Candidate search for a specified minimum optical phonon frequency among crystals of space group P-4m2 that contain molybdenum

This search looked for a crystal among 9 crystals of space group P-4m2 that contain molybdenum whose minimum optical phonon frequency was 83 cm⁻¹ to within 2 cm⁻¹. Each candidate was calculated separately with PBEsol in the unnamed plane-wave code. Earlier calculations had already given bulk modulus for every candidate. These values are listed below.

```
candidate  bulk modulus (GPa)
TaIr2Mo5                  296
Al2RuMo5                  243
Al2WMo5                   244
TiIr2Mo5                  286
NbIr2Mo5                  293
TiPt2Mo5                  267
NbPt2Mo5                  276
VAl2Mo5                   231
Al2W5Mo                   263
```

Among crystals of space group P-4m2 that contain molybdenum, a higher bulk modulus had mostly gone with a lower minimum optical phonon frequency in earlier results, and the choice was guided by this.

Starting with VAl2Mo5, the result was 161 cm⁻¹. The value was too high. The search moved to a higher bulk modulus with NbIr2Mo5 (293 GPa), which gave 82 cm⁻¹. The tolerance was met with this crystal, and the search ended.